The pressure that gives NiPdPt2Si4 (Pm) a chosen volume per atom

The task is to find a pressure for NiPdPt2Si4 (Pm). At that pressure, the volume per atom should be 14.27 Å³, within 0.03 Å³. Calculations with r2SCAN in VASP answer this. The settings at which a calculation may be performed are restricted to 0, 2, 4 and 8 GPa.

The search begins at 2 GPa. There the value is 14.10 Å³.
So far the result was too low. It is known that pressure lowers the volume per atom. That pointed to 0 GPa as the next setting. The run gave 14.25 Å³.
The value is close enough to the target. No further runs are needed.